**Finding the strain along [100] under uniaxial stress that gives Zr3HfN4 (C2/m) a chosen transverse strain**

At which strain along [100] under uniaxial stress does the transverse strain of Zr3HfN4 (C2/m) reach -0.4 %, to within 0.1 %? Calculations with PET-OMat-S in UPET are used to find out. Only the settings -2.4, -1.2, +1.2 and +2.4 % are available for calculation.

The first run, at -2.4 %, gives 0.7 %. So far the result is too high. Given that a crystal that is stretched in one direction usually shrinks across it, the setting on the side indicated is +1.2 %, and it yields -0.4 %. That is close enough to the target to count, and the search ends here.